### Finding the biaxial strain in the (0001) plane at which Zr4TiN5 (R-3m) reaches a target volume per atom

At which biaxial strain in the (0001) plane does the volume per atom of Zr4TiN5 (R-3m) come to 11.453 Å³, within 0.010 Å³? Calculations with PBEsol, run in VASP, are used to settle this. Calculations are limited to a fixed set of settings, namely -0.5, 0, +0.5 and +1 %.

Starting at 0 %, the workflow obtains 11.320 Å³. The value obtained so far is too low. Because stretching a crystal usually gives it more volume, the search moves to +0.5 %, which gives 11.389 Å³. Drawing a straight line through the two most recent results puts the target near +0.96 %, so the next run uses the closest available setting, +1 %, and obtains 11.456 Å³. The value is close enough to the target, and the workflow ends the search at this point.